What we want is the biaxial strain in the (001) plane at which MgZnCd2S4 (Pm) has a density of 3.900 g/cm³, give or take 0.007 g/cm³. To find it, we run PET-OMat-S calculations in UPET 0.3.1. The runs available to us cover -1.2, 0, +1.2 and +2.4 %, and nothing in between.

Our first run is at 0 %, and it returns 3.851 g/cm³. With the value too low, and given that stretching a crystal usually lowers its density, the next setting to try is -1.2 %. It gives 3.897 g/cm³. Close enough to 3.900 g/cm³, and the search ends after two runs.